Matching a target elastic constant C12 within a set of crystals with the half-Heusler structure

Here the search is over 12 crystals with the half-Heusler structure for an elastic constant C12 of 128.32 GPa, allowing 3.00 GPa. The calculations are done one at a time with MACE-MPA-0 in MACE. From earlier calculations, the mean nearest-neighbour distance of each candidate is already known:

| candidate | mean nearest-neighbour distance (Å) |
|---|---|
| VNiSi | 2.3732 |
| ScNiBi | 2.7117 |
| HfNiGe | 2.5360 |
| GdAuSn | 2.9390 |
| HfIrAs | 2.6536 |
| LuPtBi | 2.8758 |
| ScRhS | 2.6047 |
| TiFeTe | 2.5160 |
| ErAlAu | 2.8520 |
| HfCoBi | 2.6846 |
| LiTbSn | 2.8643 |
| HfWSi | 2.6666 |

For crystals with the half-Heusler structure, earlier results show that those with a larger mean nearest-neighbour distance mostly have a lower elastic constant C12. That helps decide which candidate to try next.

The first candidate is GdAuSn, with an elastic constant C12 of 65.12 GPa.

The value is below the target. A crystal with a smaller mean nearest-neighbour distance is needed, so I took HfWSi (mean nearest-neighbour distance of 2.6666 Å), and it gives 129.94 GPa.

This crystal matches the target within tolerance, which ends the search.